Finding the strain along [0001] under uniaxial stress that gives Si5Ge (P-3m1) a chosen maximum zone-centre phonon frequency without LO shift

At which strain along [0001] under uniaxial stress does the maximum zone-centre phonon frequency without LO shift of Si5Ge (P-3m1) reach 508.81 cm⁻¹, within 0.70 cm⁻¹? Calculations with r2SCAN in VASP answer this. The choice is limited to -2, -1, 0, +1 and +2 %, since these are the only settings at which runs can be made.

The first run, at +2 %, gives 506.47 cm⁻¹. A result below the target from the first run, made at an extreme setting, leaves only one side of the range to explore. The search therefore moves to +1 %, where the value is 508.34 cm⁻¹. The result lies within the tolerance, and the search stops here.